Which share of O replaced by Cl gives Ta2O5 (Cmmm) the lattice parameter c we want?

For Ta2O5 (Cmmm), which share of O replaced by Cl gives a lattice parameter c of 4.77 Å, within 0.04 Å? I find out by running PET-OMat-S calculations in UPET. Runs are available at 0, 5, 10 and 20 % and at no other setting.

I start at 5 % and get 3.93 Å. Since the result is too low and one run shows no direction, I add a run at 0 %. It gives 3.89 Å. Since the last step went the wrong way, I go to the other side, to 10 %, and obtain 4.32 Å. I fit a straight line to the last two runs and read off about 20.5 %. The run at 20 %, the nearest available setting, gives 4.79 Å. Close enough: the search finishes here, after four runs in total.